We look for the biaxial strain in the (001) plane at which CuAg2C3S3N3 (Cm) has a volume per atom of 19.913 Å³. A result within 0.080 Å³ of this counts as a match. All runs use PET-OMAD-S in UPET. It helps to know from the start that runs are possible only at 0, +1.2, +2.4 and +3.6 % and at no setting in between.

The first run, at 0 %, gives 19.752 Å³. Let us use what we know from physics. The current value is too low, and stretching a crystal usually gives it more volume. That points us toward +2.4 %, and the calculation gives 20.518 Å³. The target lies between the results at 0 % and +2.4 %, so the next run is at +1.2 %, which lies between them. It gives 20.138 Å³. The search stops here with no match. A straight line between the results for 0 % and +1.2 % reaches 19.913 Å³ at about +0.5 %, but those two neighbouring settings are the nearest we can use, and neither result is within the tolerance. The closer one is 0 %, at 19.752 Å³.

For reference, here are all the runs from this example, listed in the order they were made.

```
strain (%)  volume per atom (Å³)
0                         19.752
2.4                       20.518
1.2                       20.138
```